We look among 12 crystals that contain indium for one whose Debye temperature is 180.74 K, to within 8.00 K. Each candidate is calculated separately with PET-OMat-S in UPET. The mean atomic mass is known for all candidates. Here it is:

```
candidate     structure  mean atomic mass (u)
ZnIn2Te2Se2        Fmm2                 101.2
Al2In2SbP3         Amm2                  62.3
GaIn3SbAs3          R3m                  95.1
ScAlIn2N4           R3m                  44.7
In7As6P              R3                  91.7
Al5GaIn2As8        Imm2                  64.6
In3P2N             P3m1                  70.1
Al4In4AsN7         P3m1                  46.3
In3Ni6CuAg2       P-6m2                  81.3
Li2InBS4            I-4                  33.5
In6PN5             P3m1                  65.8
Al2In4Sb3As3       P3m1                  91.9
```

The choice is guided by earlier results for crystals that contain indium, in which a higher mean atomic mass mostly meant a lower Debye temperature.

First candidate: Al2In4Sb3As3. Its Debye temperature comes out at 232.26 K.

Since that is too high, we pick a crystal with a higher mean atomic mass, namely ZnIn2Te2Se2 at 101.2 u. It gives 178.21 K.

So this is the crystal we were looking for.